Search over biaxial strain in the (0001) plane for a set volume per atom of Ge5C (P-62m)

The question is which biaxial strain in the (0001) plane brings the volume per atom of Ge5C (P-62m) to 20.0 Å³, within 0.1 Å³. Calculations with PBE in GPAW answer it. Runs are possible only at -1, 0, +1 and +2 %.

The search starts at 0 %. The result is 19.2 Å³.

So far the result is too low. Since stretching a crystal usually gives it more volume, the next setting is +2 %. It gave 20.0 Å³. This meets the target of 20.0 Å³ within the tolerance. The search stops after two runs.